This section looks at the mean nearest-neighbour distance of Hg2SeS (P-4m2). We look for the biaxial strain in the (100) plane where it equals 2.543 Å, within 0.001 Å. All runs use LDA in VASP 6.6.1. Only the following settings are possible for the runs: -3.6, -2.4, -1.2 and 0 %.

The first run is at 0 %. It gives 2.560 Å.

It is known that stretching a crystal usually moves its atoms apart. The current value is too high, so the next setting was -2.4 %. This run gave 2.543 Å.

This result is within the tolerance. The search took two runs in total.